This search looks for the pressure that brings the lattice parameter c of ZnO (wurtzite) to 5.202 Å. A deviation of up to 0.004 Å is accepted. All runs use Tersoff in LAMMPS 22 Jul 2025. The set of possible settings was limited to 0, 2.5, 5 and 7.5 GPa.

At 0 GPa, the calculation yields 5.256 Å. The result so far is too high. It is known that pressure usually shortens the lattice parameters. The next run therefore uses 2.5 GPa. It gives 5.228 Å.

Fitting a straight line to the last two runs points to about 4.8 GPa. We take 5 GPa as the nearest option. The result is 5.201 Å. This is close enough to the target value of 5.202 Å. The search therefore ends.

The table below lists all runs described above, in the order in which they were made.

```
pressure (GPa),c (Å)
0,5.256
2.5,5.228
5,5.201
```